**Matching a required ionisation energy within a set of films that contain cadmium**

This search looked for a crystal among 13 films that contain cadmium whose ionisation energy was 5.237 eV to within 0.050 eV. Each candidate was calculated separately with PBEsol in GPAW. Earlier calculations had already given mean nearest-neighbour distance for every candidate. These values are listed below.

| candidate | crystal structure | film | mean nearest-neighbour distance (Å) |
|---|---|---|---|
| MnZnCdTe3(010) | Imm2 | 6.6 Å | 2.654 |
| Cd2SnTeSe2(11-20) | P3m1 | 8.4 Å | 2.699 |
| CdSnTe2(11-20) | R-3m | 8.7 Å | 2.848 |
| CdHgTeSe(11-20) | R3m | 6.7 Å | 2.652 |
| Na2CdSnTe4(100) | I-42m | 8.2 Å | 2.902 |
| CdBiS2Cl(001) | Pnma | 6.3 Å | 2.594 |
| Zn2CdTe2Se(11-20) | P3m1 | 8.5 Å | 2.532 |
| Cd3TeSeS(11-20) | P3m1 | 8.7 Å | 2.565 |
| CdPbSeS(11-20) | R3m | 4.0 Å | 2.570 |
| ZnCdTe2(110) | I-42d | 8.9 Å | 2.635 |
| Cd2SnO4(010) | Pbam | 14.9 Å | 2.106 |
| HgCdTe2(11-20) | P3m1 | 4.6 Å | 2.726 |
| ZnCd4Se3S2(100) | Imm2 | 6.2 Å | 2.447 |

Candidates were picked using a trend seen in earlier results for films that contain cadmium, where those with a larger mean nearest-neighbour distance mostly showed a lower ionisation energy. For the first candidate, Zn2CdTe2Se(11-20), the calculated ionisation energy was 5.387 eV. To bring the value down toward the target, CdBiS2Cl(001) was taken next for its larger mean nearest-neighbour distance of 2.594 Å. The result was 5.446 eV. The result for CdBiS2Cl(001) moved away from the target, against the rule of thumb, so mean nearest-neighbour distance was not all that counted. The search continued. Since the last result exceeded the target, Cd2SnTeSe2(11-20) was tried next, as its mean nearest-neighbour distance of 2.699 Å was larger. It gave 4.442 eV. A straight line through the last two results put the target at a mean nearest-neighbour distance of about 2.616 Å. Of the remaining candidates, ZnCdTe2(110) came nearest, with 2.635 Å, and it gave 5.262 eV. This crystal was accepted as the one sought, which ended the search.